A target minimum direct gap among crystals that contain zinc

A minimum direct gap of 0.96 eV, within 0.10 eV, is the target for a search among 13 crystals that contain zinc. Each candidate is calculated in turn with HSE06@PBE in GPAW. All structures had previously been relaxed using PBE. Values of mean atomic mass, already known, are tabulated for the candidates below.

| candidate | structure | mean atomic mass (u) |
|---|---|---|
| Mg3Zn2CdS6 | P3m1 | 42.37 |
| Zn2CdHgTe4 | P-42m | 119.27 |
| ZnCd5Se6 | R3 | 91.77 |
| ZnSiN2 | R-3m | 30.37 |
| Mg3Zn5O8 | Amm2 | 32.99 |
| ZnTl2Cl4 | P2_1 | 87.99 |
| Zn2GeO3 | P3m1 | 41.90 |
| Ca2ZnN2 | I4/mmm | 34.71 |
| MgZn5Se6 | Cm | 68.75 |
| Zn3Cd5Te8 | Cm | 111.19 |
| K4ZnBiAs | R3m | 72.24 |
| ZnCd3S4 | P3m1 | 66.36 |
| Zn2BrN | Pnma | 56.17 |

For crystals that contain zinc, earlier results indicate that the minimum direct gap is mostly smaller where the mean atomic mass is higher. Candidates are chosen accordingly.

The search starts with Ca2ZnN2, which gives 1.95 eV. A higher mean atomic mass is sought because the last value is too high. The candidate Zn2BrN (56.17 u) is taken and gives 3.07 eV. For Zn2BrN, the result departs from the target, against the expected tendency. This shows that more than the mean atomic mass is involved. The search proceeds. With the result too high, Zn3Cd5Te8 is calculated next, as its mean atomic mass of 111.19 u is higher. The value obtained is 1.38 eV. As the last value lies above the target, Zn2CdHgTe4, with a higher mean atomic mass of 119.27 u, follows. It yields 1.05 eV. This result is close enough to 0.96 eV, and the crystal is taken as the one sought. In total, four runs were made.